How we picked a crystal by its effective electron mass from crystals of three elements

Among 11 crystals of three elements, we looked for a crystal whose effective electron mass came to 0.23 mₑ, to within 0.04 mₑ, running LAK in VASP 6.6.1 for one candidate at a time. Before any of this, the crystal structures had been relaxed with r2SCAN. From earlier calculations we already had the minimum direct gap of each candidate, listed below.

<table>
<tr><th>candidate</th><th>minimum direct gap (eV)</th></tr>
<tr><td>Mg2Cd3Te5 (R3m)</td><td>1.8</td></tr>
<tr><td>ScAlN2 (Cm)</td><td>3.3</td></tr>
<tr><td>Mg3Zn5S8 (Pm)</td><td>3.6</td></tr>
<tr><td>HfSn3O8 (Pmmm)</td><td>2.6</td></tr>
<tr><td>ZnMoO4 (I4_1/a)</td><td>2.4</td></tr>
<tr><td>Ga2CdO4 (spinel)</td><td>2.7</td></tr>
<tr><td>In5As4P (Imm2)</td><td>0.7</td></tr>
<tr><td>HfSiO4 (P-6m2)</td><td>4.8</td></tr>
<tr><td>Mg3Zn5Te8 (Pm)</td><td>2.3</td></tr>
<tr><td>GaInP2 (Pmn2_1)</td><td>2.0</td></tr>
<tr><td>ScTaO4 (I4_1md)</td><td>4.2</td></tr>
</table>

Earlier results for crystals of three elements showed that those with a larger minimum direct gap mostly had a larger effective electron mass. We used that to guide the choice. The first candidate was ScTaO4, and its effective electron mass came out as 0.97 mₑ. That was too high, so the next crystal had a smaller minimum direct gap. It was GaInP2, with 2.0 eV, and it gave 0.13 mₑ. Joining the last two results with a straight line, we put the target at a minimum direct gap of roughly 2.3 eV. We took Mg3Zn5Te8, the closest one left at 2.3 eV, and got 0.17 mₑ. We drew a straight line through the last two points, which hit the target at a minimum direct gap of about 2.7 eV. The closest remaining candidate was Ga2CdO4 (2.7 eV), and it came out at 0.24 mₑ. So this crystal was the one, and the search ended.